For Cs2PtBr6 (Fm-3m), the thickness of a film with (110) faces giving an electron affinity of 5.10 eV (within 0.02 eV) is determined by r2SCAN calculations in GPAW 26.7.0. Calculations are available only at 3.8, 7.5, 11.3 and 15 Å.

A first run at 3.8 Å gives 4.44 eV. With the value of the first run too low at the extreme setting, the search can proceed in one direction only. It continues with 11.3 Å, giving 5.04 eV.

Continuing in the same direction, a run at 15 Å gives 5.10 eV. This satisfies the target within tolerance, and the search ends.